This memo describes a search for the biaxial strain in the (110) plane at which La3In (Cu3Au type) has an in-plane stress of -1.691 GPa, within 0.200 GPa. Each run is a calculation with PBE in SIESTA 5.4.2. Calculations can be run only at the following settings: -2, -1, +1 and +2 %.

A first run at -1 % gives -0.719 GPa.

So far the result is too high. It is known that more stretching needs more tensile stress, and this points to -2 % as the next setting. That run gives -1.594 GPa.

The value falls within the tolerance of the target, which completes the search in two runs.